At which share of Ti replaced by Hf does the volume per atom of TiN (rock salt) come to 11.40 Å³, within 0.10 Å³? Calculations with PET-OMAD-S in UPET 0.3.1 answer this. Runs can only be set up at the following settings: 0, 25, 50, 75 and 100 %.

Starting at 25 %, the result is 9.90 Å³. The value is too low. One run alone does not tell the direction, so we try 0 % next and get 9.28 Å³. A straight line through the last two runs reaches the target at about 85 %. The nearest available setting is 75 %, which gives 10.90 Å³. Taking a straight line through the last two points, the target falls at about 98 %. Running at the nearest setting, 100 %, gives 11.37 Å³. The target of 11.40 Å³ is now met within the tolerance, and the search is complete.